### Matching a wanted effective hole mass among crystals of four elements

Among 11 crystals of four elements, we look for one with an effective hole mass of 0.542 mₑ, within 0.070 mₑ. The effective hole mass is calculated with SCAN in VASP 6.6.1 for one candidate after another. We did not relax the structures with the same method: that step had already been done with PBE.

The band gap of each candidate is known from earlier calculations and is listed below.

```
candidate          band gap (eV)
Li2TiMoO6 (R3)              2.90
YScAlN3 (C2/m)              0.79
CdPbTeS (R3m)               0.48
LuYAl2O6 (R3)               5.96
ZrTiSn2O6 (P4mm)            1.92
Ge4SN4O (Cm)                2.68
K4AgAuSb2 (C2/m)            1.27
ZnPb4Te3S2 (Cm)             0.89
Y3Sc3GaN7 (R3m)             0.68
Si2GeSnO8 (Cmmm)            2.79
LaAl2BiO6 (P-3m1)           2.47
```

Among crystals of four elements, a larger band gap has mostly gone together with a larger effective hole mass in earlier results, and this guides our choice.

1. First we calculate Li2TiMoO6 and find 2.055 mₑ.
2. Too high, then, and so the next candidate should have a smaller band gap. We take CdPbTeS (0.48 eV) and find 0.421 mₑ.
3. A linear estimate from the last two results points to a band gap of about 0.66 eV. Of those left, Y3Sc3GaN7 is nearest at 0.68 eV. It gives 0.527 mₑ.

This crystal meets the requirement, which completes the search.